Calculations with PET-OMat-S in UPET, one candidate at a time, are to find which of 10 crystals of space group Cm has a density of 4.0 g/cm³ within 0.1 g/cm³.

The table gives the known mean atomic mass of each candidate.

| candidate | mean atomic mass (u) |
|---|---|
| NaGaHg2Se3S | 95 |
| YScN2 | 40 |
| Ca2Si2As2PBr3 | 56 |
| Mg3Mn2CdO6 | 33 |
| Si7SnC4 | 30 |
| Al3In3As4P2 | 66 |
| NaLiTaNbSe6 | 78 |
| Si4SnC5 | 29 |
| Ta5WC2N4 | 97 |
| Ga3In2SbAs4 | 86 |

In crystals of space group Cm, as earlier results show, the density mostly rises with the mean atomic mass, being higher where the mean atomic mass is higher, and the choice follows this.

1. The search starts with Si7SnC4, which gives 3.6 g/cm³.
2. The result is too low, which points to a higher mean atomic mass. The next candidate is therefore Mg3Mn2CdO6, with a mean atomic mass of 33 u, and it gives 4.0 g/cm³.

This is the crystal in question, and no further candidates need be examined.